### Finding the share of Al replaced by In that gives Al2AsP (Cm) a target lattice parameter a

Calculations with PBE, done in GPAW, are used to find the share of Al replaced by In at which the lattice parameter a of Al2AsP (Cm) comes to 6.894 Å, within a tolerance of 0.030 Å. For reference, the available settings are 0, 16.7, 50, 83.3 and 100 %, and no others.

At 16.7 %, the first calculation yields 6.962 Å. Since the result is too high and the direction is not yet known, the next run is at 50 %. It yields 7.143 Å. From the last two runs, a linear estimate gives roughly 4 %. The next run is at 0 %, the nearest available setting, with a result of 6.884 Å. The result meets the target within the tolerance, which ends the search after three runs.